Search over pressure for a specified lattice parameter b of Ga3InO6 (Cm)

We require the pressure that brings the lattice parameter b of Ga3InO6 (Cm) to 3.095 Å (tolerance 0.006 Å). Runs were made with VASP at the PBEsol level. Runs are limited to 0, 1.5, 3, 4.5 and 6 GPa, and no intermediate settings are available.

We began at 0 GPa, which gives 3.175 Å. With the current result too high, the search moves to 3 GPa, because pressure usually shortens the lattice parameters. The new value is 3.081 Å. The target lies between the results at 0 GPa and 3 GPa, so the next run was at 1.5 GPa, between them. It gives 3.095 Å. That is close enough to the target, and the search stops at this point.